For TiO2 (P4_2/mnm) I looked for the biaxial strain in the (100) plane that gives a strain normal to the plane of 1.449 %, accepting a deviation of up to 0.300 %. The calculations were done with PBEsol in VASP. My runs are limited to -2.4, -1.2, +1.2 and +2.4 %.

The first run, at +1.2 %, gives -1.531 %.

Status: the value is too low. From physics, a crystal that is stretched in a plane usually gets thinner across it. I therefore ran -1.2 % next, which returned 1.524 %.

This value is acceptable, and I stopped the search.

Exactly 1.449 % would need about -1.14 %, interpolated between the runs.